### Choosing the strain along [111] under uniaxial stress that gives ScIn3N4 (Pm-3m) a wanted density

This search concerns ScIn3N4 (Pm-3m) and its density. The target is 7.64 g/cm³, with a tolerance of 0.01 g/cm³. The setting to vary is the strain along [111] under uniaxial stress, and the runs use PET-MAD-S 1.6 in UPET. The only settings that can be computed are -2.4, -1.2, 0, +1.2 and +2.4 %.

The first run is at 0 %. It gives 7.53 g/cm³.

At this point the value is too low. The relevant fact is that stretching a crystal usually lowers its density. This points to -2.4 % as the next setting. The run gives 7.64 g/cm³.

This value is close enough to 7.64 g/cm³. The search ends after two runs.